## Adjustment of biaxial strain in the plane normal to [001] to obtain a given volume per atom in Rh (fcc)

The search described here concerns the biaxial strain in the plane normal to [001] at which the volume per atom of Rh (fcc) attains 12.90 Å³, allowing a deviation of 0.03 Å³. It relies on calculations with LDA, run in the unnamed code. Only the settings -3, -2.5, -2, -1.5, 0, +0.5, +1, +1.5, +2.5 and +3 % are accessible to calculation.

The first run, at 0 %, gives 13.24 Å³. It is known that stretching a crystal usually gives it more volume. As the value at this stage is too high, the search proceeds to -1.5 %, which gives 13.02 Å³. A linear estimate based on the last two results places the target near -2.32 %. The run is therefore made at -2.5 %, the closest available setting, and yields 12.88 Å³. With this result the target of 12.90 Å³ is met within the tolerance, and the search is complete.